**Selecting from crystals of two elements by density**

From a set of 11 crystals of two elements, a crystal with a density of 14.8 g/cm³, within 0.4 g/cm³, is to be found. For this, PBEsol calculations in GPAW are carried out on one candidate after another. The following table lists the candidates with their previously known mean atomic mass.

| candidate | mean atomic mass (u) |
|---|---|
| FeO (R-3m) | 35.92 |
| Co2Pt (CdI2 type) | 104.32 |
| Li2Ga (P-62m) | 27.87 |
| GaF3 (R-3c) | 31.68 |
| InAu2 (C2/m) | 169.59 |
| TaNi3 (I4/mmm) | 89.26 |
| Ge6O (P-31m) | 64.54 |
| SiGe (Fmmm) | 50.36 |
| CoRu5 (P-6m2) | 94.05 |
| Ga4Ru3 (C2/m) | 83.16 |
| Ag2O (Pn-3m) | 77.25 |

Earlier results show a trend for crystals of two elements: those with a higher mean atomic mass mostly have a higher density. Candidates are chosen with this in mind.

The search starts with FeO, for which the calculation gives 6.4 g/cm³. Since the value falls short of the target, the next candidate should have a higher mean atomic mass. The calculation for CoRu5, whose mean atomic mass is 94.05 u, gives 12.1 g/cm³. To bring the result up, a candidate with a higher mean atomic mass is needed. The next calculation is for Co2Pt, with a mean atomic mass of 104.32 u, and gives 14.0 g/cm³. This is below the target, so a crystal with a higher mean atomic mass is taken next. The choice is InAu2, whose mean atomic mass is 169.59 u, and it gives 15.0 g/cm³. This result, 15.0 g/cm³ for InAu2, satisfies the target, and the search concludes.